We want the pressure at which Cu3Ag3Sn2 (Pmm2) has a lattice parameter c of 4.98 Å. A tolerance of 0.01 Å is allowed. The runs use MACE-MPA-0 in MACE. The available settings are 0, 2.5, 5 and 10 GPa. No other values can be run.

First run: 0 GPa. Result: 5.04 Å. So far the value is too high. Physics helps here: pressure usually shortens the lattice parameters. The next run therefore uses 5 GPa and gives 4.94 Å. A straight line through the last two runs reaches the target at about 3.0 GPa. The nearest available setting is 2.5 GPa. It gives 4.98 Å. The tolerance is met, and no further run is needed.